Which of 11 crystals with the zinc-blende structure has a maximum zone-centre phonon frequency without LO shift of 149.05 cm⁻¹, within 20.00 cm⁻¹? The maximum zone-centre phonon frequency without LO shift is calculated for one candidate at a time with PET-MAD-S 1.6 in UPET 0.3.1. The bulk modulus of each candidate is known from earlier calculations and is listed below.

```
candidate  bulk modulus (GPa)
InN                    138.55
MgO                    122.44
CdTe                    36.75
TiC                    161.51
GeSn                    49.32
CuSe                    80.99
BP                     168.66
CdO                    108.06
HgTe                    37.48
CuO                    169.79
HgS                     53.73
```

Earlier results for crystals with the zinc-blende structure show that those with a higher bulk modulus mostly also have a higher maximum zone-centre phonon frequency without LO shift. This relation guides the choice of the next candidate.

Calculation begins with InN, which gives 458.09 cm⁻¹. Being too high, the last result points to a lower bulk modulus. HgS, with 53.73 GPa, is calculated next and gives 147.44 cm⁻¹. This is the crystal that was sought, and the search ends here.